Which of 9 crystals that contain zirconium has an effective electron mass of 0.69 mₑ, to within 0.01 mₑ? To answer this, the effective electron mass is calculated with AM05 in VASP for one candidate at a time. Earlier calculations provide the band gap for every candidate, as given in the following table.

```
candidate                  band gap (eV)
ZrSiC2 (R3m)                        0.95
ZrAl2PbO6 (P4/mmm)                  1.81
BaZr2PbO6 (Pmm2)                    3.36
BaZr2SnO6 (Pmm2)                    2.74
CaZrAl2O6 (P4/mmm)                  1.76
LiZr2SbO6 (P4/mmm)                  1.54
LiZr2AsO6 (P4/mmm)                  0.48
SrZrO3 (cubic perovskite)           3.29
SrZrAl2O6 (P4/mmm)                  1.73
```

For crystals that contain zirconium, earlier results suggest that a larger band gap usually accompanies a larger effective electron mass, and the candidates are chosen with this in mind. SrZrO3 is calculated first and gives 0.49 mₑ. To raise the result, the search moves to a larger band gap, selecting BaZr2PbO6 (3.36 eV). The value obtained is 0.69 mₑ. With this value, the crystal meets the target of 0.69 mₑ and the search is complete after two runs.